## The change in volume per atom across silver-doped crystals: finding a match

We search 15 silver-doped crystals for a change in volume per atom of 2.731 %, allowing a deviation of 0.100 %. The calculations, one candidate at a time, use MACE-MPA-0 in MACE.

The following table shows the distance to the site's neighbours for each candidate, as obtained in earlier calculations.

| candidate | crystal structure | defect | mean distance to neighbours (Å) |
|---|---|---|---|
| FePd3 | Cu3Au type | Ag-doped, cell of 32 atoms | 2.7860 |
| In2Au | antifluorite | Ag-doped, cell of 24 atoms | 2.8992 |
| Fe3Ni | Fm-3m | Ag-doped, cell of 32 atoms | 2.5779 |
| SrLi4S2Br2 | P4/mmm | Ag-doped, cell of 36 atoms | 2.3991 |
| PtIrMo6 | Pm-3 | Ag-doped, cell of 32 atoms | 2.8209 |
| PdPt3Si4 | Pm | Ag-doped, cell of 32 atoms | 2.7078 |
| MgWO4 | P2/c | Ag-doped, cell of 24 atoms | 2.2588 |
| YCuO2 | R-3m | Ag-doped, cell of 28 atoms | 2.0825 |
| MgCd3O4 | Amm2 | Ag-doped, cell of 32 atoms | 2.3642 |
| YZnGaO4 | R3m | Ag-doped, cell of 28 atoms | 2.2719 |
| Na2Be2O3 | P2_1/c | Ag-doped, cell of 28 atoms | 2.3866 |
| Si3SnO8 | Immm | Ag-doped, cell of 48 atoms | 2.0749 |
| MgS | P6_3mc | Ag-doped, cell of 32 atoms | 2.5623 |
| YPtBi | half-Heusler | Ag-doped, cell of 24 atoms | 2.9188 |
| SrCu2O2 | I4_1/amd | Ag-doped, cell of 30 atoms | 2.8295 |

Since earlier results for silver-doped crystals show that those with a larger distance to the site's neighbours mostly have a smaller change in volume per atom, we let the distance to the site's neighbours guide our choice.

1. We start with Ag-doped PdPt3Si4, whose change in volume per atom comes out as 0.815 %.
2. Too low. A crystal with a smaller distance to the site's neighbours should bring us closer, so we try Ag-doped YZnGaO4 with 2.2719 Å, which gives 2.320 %.
3. A straight line through the last two results puts the target at a distance to the site's neighbours of about 2.1529 Å. Of the candidates left, Ag-doped YCuO2 is closest, at 2.0825 Å. It gives 0.960 %.
4. The result for Ag-doped YCuO2 moved away from the target, against the rule of thumb, so the distance to the site's neighbours is not all that counts. We continue the search. Because the value is below the target, we look for a smaller distance to the site's neighbours and take Ag-doped Si3SnO8 (2.0749 Å). Its result is 2.702 %.

With this result the search is over, because this crystal is the one being sought.